# Tuning the minimum direct gap of HfSnO4 (Cmmm) by biaxial strain in the (001) plane

The aim is to find the biaxial strain in the (001) plane that brings the minimum direct gap of HfSnO4 (Cmmm) to 2.35 eV, within 0.01 eV. Each run is a PBEsol calculation in GPAW 26.7.0. For reference, the available settings are -1, -0.5, 0, +0.5 and +1 %, and no others.

We begin at 0 %, which gives 2.31 eV. The value is below the target, and a single run cannot tell the direction, so we try -0.5 % next. The result is 2.35 eV. This lies within the tolerance, so the search ends after two runs.